# Finding the biaxial strain in the (100) plane at which BiSbTe2S (Cm) reaches a chosen volume per atom

The aim here is to find the biaxial strain in the (100) plane at which the volume per atom of BiSbTe2S (Cm) reaches 29.934 Å³, within 0.030 Å³. This is done with calculations using PET-OMat-S+D3(BJ) in UPET. No settings other than -1.6, -0.8, 0, +0.8 and +1.6 % can be used in the calculations.

The search starts at 0 %, where the result is 29.771 Å³. Because stretching a crystal usually gives it more volume, and the value at this point is too low, it makes sense to move to +1.6 %. This run gave 30.106 Å³. A linear estimate from the last two runs gives about +0.78 %. The next run is therefore made at +0.8 %, the nearest available setting, and gives 29.938 Å³. This meets the target of 29.934 Å³ within the tolerance, and the search ends.